## Finding a given electron affinity among films with (100) faces

Goal: an electron affinity of 2.323 eV, within 0.050 eV, among 9 films with (100) faces. Method revPBE+D3(BJ), program CP2K, one crystal per run. Geometry from a prior relaxation with PBEsol.

Earlier calculations give the following band gap for the candidates.

```
candidate	crystal structure	film	band gap (eV)
Si2GeC(100)	Pmn2_1	8.5 Å	0.36
Al2Ga2InAs5(100)	I-4m2	8.1 Å	1.01
Al2O3(100)	C2/m	22.9 Å	4.45
ZnGeN2(100)	Pna2_1	5.4 Å	1.59
AlInBAs3(100)	Imm2	3.8 Å	0.61
Mg3H2Cl4(100)	I4/mmm	10.9 Å	4.27
MgSiO3(100)	C2/m	20.7 Å	3.24
SiSn(100)	Imm2	4.2 Å, H-capped	1.95
La2AlGaO6(100)	I4/m	8.1 Å	3.32
```

Guide for the search: in earlier results for films with (100) faces, electron affinity mostly falls as band gap rises, a larger band gap going with a smaller electron affinity.

The first candidate, Mg3H2Cl4(100), gives 3.313 eV. Above target, so larger band gap next: Al2O3(100), band gap 4.45 eV, gives 2.355 eV. That meets the target of 2.323 eV, so this crystal is the one looked for. Stopped after two runs.